Identifying a crystal with a specified maximum zone-centre phonon frequency without LO shift among crystals of space group P4/mmm

The task is to identify, among 11 crystals of space group P4/mmm, one with a maximum zone-centre phonon frequency without LO shift of 593.62 cm⁻¹ within 20.00 cm⁻¹. Calculations with PBE in CP2K 2026.2 are carried out for one candidate at a time.

The candidates and their volumes per atom, as known from earlier calculations, are summarised below.

| candidate | volume per atom (Å³) |
|---|---|
| HfNbC2 | 11.9 |
| BaPbO2 | 20.5 |
| Ca2CuAsO4 | 13.1 |
| LiAuSe | 23.6 |
| TiAlC2 | 10.0 |
| K5ICl4 | 35.2 |
| VRuSi2 | 12.9 |
| LaIn2Sn | 28.0 |
| CoRuSi2 | 11.8 |
| TiAl3 | 16.5 |
| ZrHfAsC | 16.7 |

Within crystals of space group P4/mmm, earlier results suggest that the maximum zone-centre phonon frequency without LO shift is mostly lower where the volume per atom is larger. The candidates are chosen with this in mind.

The search started from TiAl3, for which the calculated maximum zone-centre phonon frequency without LO shift is 276.81 cm⁻¹. Since the value falls short of the target, the next candidate was chosen with a smaller volume per atom. This is CoRuSi2, at 11.8 Å³, and the result was 447.31 cm⁻¹. The last result is too low, so a crystal with a smaller volume per atom was taken next: TiAlC2, with a volume per atom of 10.0 Å³. It gave 591.62 cm⁻¹. This identifies the crystal sought, and no further candidates need to be examined.